Among 8 crystals of space group I-4m2, we search for one with a band gap of 0.440 eV within 0.080 eV, calculating each candidate separately with WC in Quantum ESPRESSO.

Below, the table lists the mean atomic mass of each candidate, which is already known.

```
candidate	mean atomic mass (u)
GeBiSbTe4	130.54
KLiHgTe2	100.37
KLiZnTe2	73.32
AlSb	74.37
Ga3SbP2	65.48
ZrTiO4	33.85
NaLiZnS2	31.89
KLiCdTe2	82.73
```

For crystals of space group I-4m2, earlier results show that a higher mean atomic mass mostly goes with a smaller band gap, and the choice of candidates followed this trend.

Starting with ZrTiO4, the calculated band gap is 2.241 eV. Because this is too high, we move to a higher mean atomic mass and calculate KLiHgTe2, whose mean atomic mass is 100.37 u. This gives 0.468 eV. The result matches the target of 0.440 eV within the tolerance, so this crystal is the one sought.